Share of Sn replaced by Nb as a control on the mean nearest-neighbour distance of SnS2 (CdI2 type)

For SnS2 (CdI2 type), we search for the share of Sn replaced by Nb that yields a mean nearest-neighbour distance of 2.6267 Å within 0.0060 Å, running rVV10 calculations in the unnamed plane-wave code. We restrict the runs to 0, 25, 50, 75 and 100 %, and no intermediate settings are computed.

The search starts at 50 %, where the result is 2.5251 Å.

We need a second point to find the direction, as the result is too low. At 75 %, the calculation yields 2.5171 Å.

Going the wrong way with the last step, we try 25 % on the other side instead and find 2.5625 Å.

The last step helps but does not reach the target. Moving on to 0 % yields 2.6240 Å.

This is within the tolerance of the target value, so the search ends.